## Screening films with (11-20) faces by ionisation energy

The goal here is to find, among 15 films with (11-20) faces, a crystal with an ionisation energy of 6.46 eV, within 0.10 eV. Each candidate is calculated separately with HSE06 in VASP 6.6.1. The structures used here come from an earlier relaxation with r2SCAN, not with the method of the present calculations. The table below collects the band gap of the candidates, taken from earlier calculations.

| candidate | crystal structure | film | band gap (eV) |
|---|---|---|---|
| ScInO3(11-20) | P3m1 | 8.4 Å | 3.51 |
| LiTaO3(11-20) | R3c | 5.2 Å | 5.43 |
| B5SbAs4(11-20) | R3m | 6.9 Å | 1.12 |
| Al3GaBiAs3(11-20) | R3m | 6.2 Å | 0.58 |
| ZnHgTeSe(11-20) | R3m | 8.6 Å | 1.85 |
| MgZnCd3Te5(11-20) | R3m | 6.8 Å | 2.46 |
| TiO2(11-20) | P6_222 | 12.4 Å | 4.78 |
| ZnHg4Te5(11-20) | R3m | 9.1 Å | 1.45 |
| LiTaO2(11-20) | P6_3/mmc | 7.2 Å | 0.65 |
| Si(11-20) | R-3 | 11.7 Å, H-capped | 1.16 |
| Sn3TeSeS(11-20) | P3m1 | 8.5 Å | 1.26 |
| AlGa2Sb2As(11-20) | P3m1 | 8.5 Å | 1.43 |
| Ga4BSb2As3(11-20) | R3m | 8.0 Å | 1.11 |
| InSb(11-20) | wurtzite | 9.2 Å | 1.61 |
| GaInAs2(11-20) | R3m | 6.2 Å | 0.95 |

Earlier results for films with (11-20) faces show that those with a larger band gap mostly have a higher ionisation energy. We use this to guide the choice of the next candidate.

The first candidate is TiO2(11-20), with an ionisation energy of 8.35 eV.

The value lies above the target. We therefore choose a crystal with a smaller band gap, namely MgZnCd3Te5(11-20) (2.46 eV), which gives 5.85 eV.

From a linear estimate, a band gap of about 3.03 eV should hit the target. Of the remaining crystals, ScInO3(11-20) is closest at 3.51 eV, and its result is 6.80 eV.

The search ends without finding the crystal. As the rule guiding the search and the results so far suggest, its band gap should be between 2.46 eV and 3.51 eV. No candidate that has not yet been tried lies in this interval. Of the crystals computed, ScInO3(11-20) gave the closest value, 6.80 eV.